**Screening of crystals of two elements for a wanted minimum direct gap**

Among 9 crystals of two elements, one with a minimum direct gap of 3.95 eV, within 0.20 eV, is sought. The minimum direct gap is calculated for one candidate after another with r2SCAN in GPAW. Structures relaxed previously with PBEsol were used for these calculations. The table below gives the mean atomic mass, which is known beforehand for each candidate.

```
candidate  structure  mean atomic mass (u)
TiO2          P3_121                  26.6
SiO2        P4_2/mnm                  20.0
SiGe3          P-4m2                  61.5
PbCl2       fluorite                  92.7
CaS        rock salt                  36.1
NaS            P-62m                  27.5
Si3Ge          P-4m2                  39.2
SiO2              Cc                  20.0
LiF         wurtzite                  13.0
```

It is known from earlier results for crystals of two elements that the minimum direct gap is mostly smaller when the mean atomic mass is higher. The search is directed accordingly.

NaS is calculated first and yields 2.13 eV. Too low a value is obtained, so the search moves to a lower mean atomic mass. For LiF, with 13.0 u, the result is 8.45 eV. As the value is too high, TiO2 is calculated next, its mean atomic mass being higher at 26.6 u. The result is 4.01 eV. This crystal matches the target of 3.95 eV, and the search is stopped.